Using PET-OMat-S in UPET 0.3.1, we calculate the minimum optical phonon frequency of 10 crystals of space group Pm that contain phosphorus one at a time until one reaches 115.25 cm⁻¹, within 3.00 cm⁻¹.

Each candidate has already had its bulk modulus calculated, and these earlier results are summarised below.

| candidate | bulk modulus (GPa) |
|---|---|
| AlGa2AuP4 | 77 |
| AlIn7Sb2P6 | 52 |
| FeNiP | 200 |
| AlIn2PN2 | 98 |
| Al3BP2N2 | 134 |
| MnNiB2P2 | 153 |
| AlIn5SbAs4P | 49 |
| Al2AsP | 74 |
| AlSb5P6 | 29 |
| Ta2WMoP4 | 176 |

Among crystals of space group Pm that contain phosphorus, a higher bulk modulus has mostly gone together with a higher minimum optical phonon frequency in earlier results. This trend, which we apply only within crystals of space group Pm that contain phosphorus, guides our choice.

We start with AlIn5SbAs4P and obtain a minimum optical phonon frequency of 33.00 cm⁻¹.

The result is too low, so we pick Ta2WMoP4, which has a higher bulk modulus of 176 GPa. Its calculation gives 113.70 cm⁻¹.

The search is thus finished after two runs, since this crystal is the one we set out to find.